Which pressure brings the lattice parameter b of CaCO3 (Ama2) to a set value?

The task is to find the pressure at which CaCO3 (Ama2) has a lattice parameter b of 5.955 Å, within 0.060 Å. Calculations with PET-OMat-S in UPET provide the answer. For this task, you pick your runs from 0, 2.5, 5 and 10 GPa and from nothing else.

You start at 5 GPa and obtain 6.129 Å.

So far the result is too high. We know that pressure usually shortens the lattice parameters. This tells us which side to search, and the next run uses 10 GPa, which gives 5.832 Å.

None of the available settings works. The results for 5 GPa and 10 GPa enclose the target of 5.955 Å, and both lie outside the tolerance. Of the two, 10 GPa comes closest with 5.832 Å. A linear estimate places the target at about 7.9 GPa.